The aim here is to find the share of Ti replaced by Nb at which the distance to the site's neighbours of TiSiGe (F222) reaches 2.7322 Å, to within 0.0002 Å. This was done with calculations using PET-OMAD-S in UPET. Because the available runs cover just 0, 8.33, 12.5 and 25 %, the question can only be answered to the resolution of these settings.

At 8.33 %, the first calculation gives 2.7317 Å.

Since this is too low and a single run gives no direction, a second run followed at 25 %, giving 2.7336 Å.

A straight line through the last two runs reaches the target at about 12.7 %. The nearest available setting is 12.5 %, which gives 2.7323 Å.

This is within the tolerance, so the search ended here.